**Screening crystals of space group R-3m for a target density**

The task here is to pick out, from 11 crystals of space group R-3m, one with a density of 6.34 g/cm³ to within 0.20 g/cm³. The density is calculated one crystal after another, using MACE-MPA-0 in MACE 0.3.16. The candidates, with their mean atomic mass, which is known already:

<table>
<tr><th>candidate</th><th>mean atomic mass (u)</th></tr>
<tr><td>CsPt2S3</td><td>103.2</td></tr>
<tr><td>Ba2Al2HgO6</td><td>56.8</td></tr>
<tr><td>Zn2SbBr</td><td>83.1</td></tr>
<tr><td>Nb4WC5</td><td>61.6</td></tr>
<tr><td>Li2Mn3CuO8</td><td>26.4</td></tr>
<tr><td>NiRh</td><td>80.8</td></tr>
<tr><td>Ca3P2O8</td><td>23.9</td></tr>
<tr><td>FeAu4</td><td>168.7</td></tr>
<tr><td>Sn5Te2Se3</td><td>108.6</td></tr>
<tr><td>AgAsS2</td><td>61.7</td></tr>
<tr><td>Sn2SeS</td><td>87.1</td></tr>
</table>

Guide for the choice: in earlier results for crystals of space group R-3m, those with a higher mean atomic mass mostly also have a higher density.

First candidate: Zn2SbBr. Its density comes out at 5.88 g/cm³.

Too low. Going to a higher mean atomic mass, I picked Sn2SeS (87.1 u), which gives 5.47 g/cm³.

With Sn2SeS, the result moved off target despite its mean atomic mass. The search goes on. Since the result is below the target, I picked CsPt2S3, with a higher mean atomic mass of 103.2 u. Its result is 6.21 g/cm³.

That matches the target of 6.34 g/cm³, and the search is done after three runs.